The question is which of 10 crystals of space group P4_2/mnm has a minimum direct gap of 2.01 eV, within 0.10 eV. The minimum direct gap is calculated with LDA in GPAW 26.7.0, one candidate at a time. Based on earlier calculations, the candidates have the following volume per atom:

| candidate | volume per atom (Å³) |
|---|---|
| AlN | 10.70 |
| MgO | 12.01 |
| BaO | 25.74 |
| ZnSe | 22.62 |
| Ga3Ru | 16.89 |
| GeO2 | 9.24 |
| HfO2 | 12.18 |
| BeO | 7.04 |
| GaN | 12.06 |
| AlAs | 23.47 |

To pick the next candidate, it helps that earlier results for crystals of space group P4_2/mnm show the minimum direct gap mostly falling as the volume per atom rises: a larger volume per atom tends to mean a smaller minimum direct gap.

1. I began with BeO and got a minimum direct gap of 7.30 eV.
2. With the last result too high, AlAs follows (volume per atom 23.47 Å³, which is larger), and it gives 1.51 eV.
3. A straight line through the last two results puts the target at a volume per atom of about 22.05 Å³. Of those left, ZnSe comes nearest (22.62 Å³), and it gives 1.42 eV.
4. Here ZnSe breaks the rule of thumb, moving away from the target, so more than volume per atom matters. To bring the value up, Ga3Ru is next, as its volume per atom is smaller (16.89 Å³). The result is 0.71 eV.
5. Against expectation, Ga3Ru lands further from the target, which shows that volume per atom isn't the only factor. To bring the value up, GaN is next, as its volume per atom is smaller (12.06 Å³). The result is 1.97 eV.

Close enough: this is the crystal that was wanted.